Which of 13 crystals of the WC type has a lattice parameter c of 2.844 Å, within 0.070 Å? The lattice parameter c is calculated with HSE06 in the unnamed plane-wave code, one candidate at a time. The table gives the mean atomic mass, already known, for every candidate.

```
candidate  mean atomic mass (u)
AgPt                     151.48
AgPd                     107.15
MoP                       63.46
HfTe                     153.05
TiC                       29.94
ZrSe                      85.10
TiSe                      63.42
LuTe                     151.28
TaC                       96.48
TiTe                      87.73
NbC                       52.46
HfSe                     128.73
NbAs                      83.91
```

Within crystals of the WC type, mean atomic mass and lattice parameter c mostly rise together in earlier results, with a higher mean atomic mass giving a larger lattice parameter c. This guides which candidate comes next.

First up is TiSe, with a result of 3.361 Å.

That lies above the target. Choosing a lower mean atomic mass leads to TiC, at 29.94 u, which gives 2.675 Å.

The last two results, joined by a straight line, suggest a mean atomic mass of about 38.19 u. Among the remaining crystals, NbC at 52.46 u is closest. It gives 2.844 Å.

This crystal meets the target within the tolerance, which ends the search.